### A search among crystals of two elements for a chosen volume per atom

Calculations with vdW-DF2 in VASP 6.6.1 were made one candidate at a time to find which of 9 crystals of two elements had a volume per atom of 9.40 Å³, with a tolerance of 0.60 Å³.

The table below lists the mean atomic mass of the candidates, which was known before the search began.

```
candidate           mean atomic mass (u)
BaO2 (I4/mmm)                         56
PbSe (rock salt)                     143
BeTe (zinc blende)                    68
TiC (WC type)                         30
Al2O3 (R-3c)                          20
NbIr (P4/mmm)                        143
Cu2O (Pn-3m)                          48
BAs (zinc blende)                     43
BN (R3m)                              12
```

The selection was guided by earlier results for crystals of two elements, in which the volume per atom was mostly larger where the mean atomic mass was higher.

Starting with BaO2, the calculation gave 18.25 Å³. The value lay above the target. The next candidate therefore had a lower mean atomic mass: Al2O3, with 20 u, which gave 9.01 Å³. This result met the target of 9.40 Å³ within the tolerance, so the crystal sought had been identified after two runs.